The density of crystals of the WC type and the selection of a candidate

Among 12 crystals of the WC type, one was sought whose density came to 2.78 g/cm³, to within 0.40 g/cm³. The candidates were calculated one by one with PBE, using the unnamed code. The mean atomic mass of each candidate was already known and is listed in the following table.

| candidate | mean atomic mass (u) |
|---|---|
| CaBi | 124.53 |
| GaSb | 95.74 |
| GeN | 43.32 |
| BiTe | 168.29 |
| WBi | 196.41 |
| SrO | 51.81 |
| HfC | 95.25 |
| AlSn | 72.85 |
| NaH | 12.00 |
| CaB | 25.44 |
| KAg | 73.48 |
| FeGe | 64.24 |

For crystals of the WC type, earlier work had found that the density tended to be higher when the mean atomic mass was higher. This served as a guide in choosing candidates.

1. The first candidate was CaBi, whose density came out at 6.18 g/cm³.
2. Too high a value led to KAg, whose mean atomic mass of 73.48 u was lower. The calculation gave 2.85 g/cm³.

This result met the target of 2.78 g/cm³ within the tolerance, so the crystal sought had been identified after two runs.